At which biaxial strain in the (0001) plane does the density of Nb3V3Sn2 (R32) hit 8.53 g/cm³, within 0.01 g/cm³? We find out by running LDA calculations in GPAW. For this study, runs are limited to -0.8, 0, +0.8 and +1.6 %, with nothing in between.

Starting point: 0 %, which gives 8.64 g/cm³.

So far the result is too high. We know that stretching a crystal usually lowers its density, so that points to +1.6 % as the next setting. It gives 8.53 g/cm³.

Close enough to the target of 8.53 g/cm³, so we are done after two runs.